Screening crystals that contain oxygen for a specified bulk modulus

Which of 13 crystals that contain oxygen has a bulk modulus of 145.33 GPa, within 7.00 GPa? The bulk modulus is calculated with MACE-MPA-0 in MACE, one candidate at a time. The formation energy of each candidate, known from earlier calculations, is listed below.

```
candidate           formation energy (eV/atom)
Rb2KAuO (P4/mmm)                         -0.76
Sr2NbSnO6 (P4/mmm)                       -2.61
TaNbCu2O6 (R-3)                          -2.05
LaScAs2O8 (I-4m2)                        -2.42
Zr2GeSnO8 (I-42m)                        -2.61
Sc2ZrPbO6 (P2_1/c)                       -2.94
Ca3SnO (Pm-3m)                           -1.69
SrCaZr2O6 (Fm-3m)                        -3.29
Na2HgSiO4 (C222_1)                       -1.94
Zn6Te5O (P31m)                           -0.61
InPbO2 (P4/mmm)                          -1.00
GaIn3Cu4O8 (P-3m1)                       -1.29
Sr3ZnO (Pm-3m)                           -1.14
```

Within crystals that contain oxygen, earlier results show formation energy and bulk modulus mostly moving in opposite directions, a higher formation energy with a lower bulk modulus. This guides the search.

1. Zn6Te5O is calculated first and gives 50.29 GPa.
2. The value lies below the target, so TaNbCu2O6 is chosen for its lower formation energy, -2.05 eV/atom. It yields 199.21 GPa.
3. Drawing a straight line through the two most recent results points to a formation energy of roughly -1.53 eV/atom. Among the candidates left, Ca3SnO lies closest, at -1.69 eV/atom, and its calculation returned 60.79 GPa.
4. Following a linear estimate, the target should lie at a formation energy of about -1.91 eV/atom. No remaining crystal is closer to this than Na2HgSiO4, at -1.94 eV/atom. Its result is 62.77 GPa.

After four runs, no crystal was found. The results so far and the guiding rule place the formation energy of the wanted crystal between -2.05 eV/atom and -1.94 eV/atom. None of the remaining candidates lies in this interval. The nearest value was that of TaNbCu2O6, 199.21 GPa.